# Target density of Na6BiP (P-6m2): scan over biaxial strain in the (0001) plane

This search looked for the biaxial strain in the (0001) plane at which Na6BiP (P-6m2) had a density of 2.85 g/cm³, within 0.01 g/cm³. All runs used PBEsol in VASP 6.6.1. Calculations were possible only at 0, +0.75, +1.5 and +2.25 %, so the search was restricted to these settings.

A first run was made at 0 %. It gave 2.93 g/cm³. The value at that point was too high. Since stretching a crystal usually lowers its density, the next run used +1.5 %, which gave 2.85 g/cm³. This met the requirement, and no further runs were made.